Using VASP 6.6.1 and rSCAN, the mean nearest-neighbour distance is calculated for candidates from a set of 12 crystals with the wurtzite structure, one at a time, until a value within 0.03 Å of 2.06 Å is found.

For guidance, the previously known mean atomic mass of each candidate is listed.

\begin{tabular}{lr}
\hline
candidate & mean atomic mass (u) \\
\hline
SiGe & 50.4 \\
MgSe & 51.6 \\
BAs & 42.9 \\
ZnS & 48.7 \\
PdTe & 117.0 \\
CdTe & 120.0 \\
InSb & 118.3 \\
MgO & 20.2 \\
SiSn & 73.4 \\
InP & 72.9 \\
AlSb & 74.4 \\
ZnO & 40.7 \\
\hline
\end{tabular}

The choice is guided by earlier results for crystals with the wurtzite structure: in these, the mean nearest-neighbour distance is mostly larger where the mean atomic mass is higher.

Run 1, PdTe: 2.60 Å. The value is too high. MgSe, with its lower mean atomic mass of 51.6 u, is calculated next and yields 2.57 Å. To lower the result, ZnO is chosen, whose mean atomic mass is lower (40.7 u). Its value is 1.97 Å. From a linear estimate, the target corresponds to a mean atomic mass near 42.3 u. BAs, with 42.9 u, is the nearest remaining choice and gives 2.07 Å. The result agrees with the target of 2.06 Å within the tolerance. This crystal is therefore the one sought, found after four runs.